Question: which of 12 films that contain hafnium has a maximum atomic spin moment of 1.9 μB, within 0.1 μB? The maximum atomic spin moment is calculated with PBEsol in the unnamed code, one candidate at a time.

From earlier calculations, the candidates have the following mean nearest-neighbour distances:

| candidate | crystal structure | film | mean nearest-neighbour distance (Å) |
|---|---|---|---|
| Hf2V2SO7(010) | – | 13 Å, S at the surface | 1.9789 |
| Hf2V2SeO7(010) | – | 13 Å, Se at the surface | 1.9912 |
| HfFeGe(10-10) | P-62m | 11.2 Å | 2.5106 |
| Sr2HfRuO6(100) | I4/m | 8.4 Å | 2.0534 |
| Hf2VSi3C6(11-20) | – | 10 Å, V at the surface | 1.9122 |
| HfMnGe(10-10) | P-62m | 17.0 Å | 2.5418 |
| Hf2Mn5Pd3Ge5(10-10) | – | 10 Å, Hf at the surface | 2.5762 |
| Hf3TiTa2Si4(100) | – | 14 Å, Ti at the surface | 2.5460 |
| HfVSe4(001) | P2_1/c | 6.0 Å | 2.4026 |
| Hf2CrCN2(11-20) | P3m1 | 4.8 Å | 2.0262 |
| HfFe6Ge6(10-11) | P6/mmm | 11.3 Å | 2.4445 |
| HfVO4(001) | P2_1/c | 5.1 Å | 1.8204 |

The choice is guided by earlier results for films that contain hafnium: a larger mean nearest-neighbour distance has mostly come with a larger maximum atomic spin moment.

The first candidate, HfMnGe(10-10), gives 2.8 μB. To come down, the next choice is HfVSe4(001), whose mean nearest-neighbour distance of 2.4026 Å is smaller. It gives 0.9 μB. A straight line through the last two results puts the target at a mean nearest-neighbour distance of about 2.4759 Å. Of those left, HfFe6Ge6(10-11) comes nearest (2.4445 Å) and gives 1.9 μB. With this result the search has found its crystal, after three runs.